Looking for the biaxial strain in its plane that gives CeTe3 (single layer) the wanted work function

Looking for the biaxial strain in its plane that puts the work function of CeTe3 (single layer) at 4.981 eV to within 0.020 eV, using LDA calculations in GPAW. The available settings are limited to -2, -1, 0, +1 and +2 %, and the answer must be sought among these.

First run at 0 %: 4.824 eV.

Too low so far. To see which direction helps, a second run at +1 %: 4.909 eV.

Drawing a straight line through the last two points puts the target near +1.8 %. So next is +2 %: 4.989 eV.

Close enough to 4.981 eV, so we're done.